Our target is a mean nearest-neighbour distance of 2.5458 Å for ZnCu2GeTe4 (I-4), within 0.0040 Å. We vary the pressure and calculate each setting with r2SCAN in VASP. Runs are available at 0, 1.5, 3, 4.5 and 6 GPa and at no other setting, so the answer must be one of these.

A first calculation at 0 GPa gives 2.5794 Å. The value so far is too high. Since pressure usually brings the atoms closer together, we move to 1.5 GPa, which gives 2.5571 Å. The value approaches the target but does not reach it. At 3 GPa, further along, we get 2.5370 Å. We find no setting within the tolerance. The results for 1.5 GPa and 3 GPa enclose the target, 2.5458 Å, and 3 GPa lies closest at 2.5370 Å. Drawing a straight line between the two, we estimate the target at about 2.3 GPa.